**Screening of films with (100) faces for a given surface energy**

Target: surface energy of 0.48 J/m² (tolerance 0.04 J/m²). Candidates: 11 films with (100) faces. Method: PET-OMAD-S+D3(BJ), UPET 0.3.1, one candidate per run.

Values of the mean nearest-neighbour distance, known from earlier calculations, are:

| candidate | crystal structure | film | mean nearest-neighbour distance (Å) |
|---|---|---|---|
| GaAlN2(100) | Pmn2_1 | 9.5 Å | 1.8564 |
| Sr2MgWO6(100) | I4/m | 5.6 Å | 1.9490 |
| Mg4CdS5(100) | I-4m2 | 4.0 Å | 2.3695 |
| Al4GaSb5(100) | Imm2 | 8.7 Å | 2.6368 |
| KAuCl4(100) | I4/mcm | 10.6 Å | 2.4198 |
| Zn3Se2S(100) | Cmc2_1 | 17.6 Å | 2.3295 |
| SrCaTi2O6(100) | I-42m | 10.8 Å | 1.9661 |
| ZnCdF4(100) | Cmmm | 13.9 Å | 2.0434 |
| ZnCdHgTe3(100) | Imm2 | 6.7 Å | 2.6788 |
| AlInP2(100) | Pmn2_1 | 8.0 Å | 2.3731 |
| Al5AsP4(100) | I-4 | 4.4 Å | 2.3072 |

For films with (100) faces, earlier results indicate that the surface energy is mostly lower where the mean nearest-neighbour distance is larger. Candidates are selected accordingly. For Al4GaSb5(100), the first candidate, the calculation gives 0.83 J/m². The value is too high. ZnCdHgTe3(100), whose mean nearest-neighbour distance is larger at 2.6788 Å, is calculated next and gives 0.48 J/m². With 0.48 J/m², ZnCdHgTe3(100) meets the target of 0.48 J/m² after two runs.